# Which of the crystals of space group R32 has the wanted maximum zone-centre phonon frequency without LO shift

The target is a maximum zone-centre phonon frequency without LO shift of 392.9 cm⁻¹, within 10.0 cm⁻¹. There are 9 crystals of space group R32 to choose from. Each is calculated in turn with MACE-MPA-0 in MACE.

The volume per atom of every candidate is known from earlier calculations. We list them below.

| candidate | volume per atom (Å³) |
|---|---|
| Y2ZrPbO6 | 15.258 |
| Sc2ZrPbO6 | 13.152 |
| LaScAl2O6 | 10.518 |
| NaLiNb2S6 | 20.813 |
| SrZrGa2O6 | 11.497 |
| LiAgSb2O6 | 11.834 |
| BaSc2TiO6 | 13.656 |
| La2ZrPbO6 | 17.349 |
| LaRu2BiO6 | 12.545 |

For crystals of space group R32, earlier results link the volume per atom and the maximum zone-centre phonon frequency without LO shift. A larger volume per atom mostly means a lower maximum zone-centre phonon frequency without LO shift. The choice of candidates follows this rule.

We start with BaSc2TiO6, which gives 731.4 cm⁻¹. The result is above the target. The next choice is NaLiNb2S6, with a larger volume per atom of 20.813 Å³. It gives 393.6 cm⁻¹. This crystal meets the target. The search took two runs.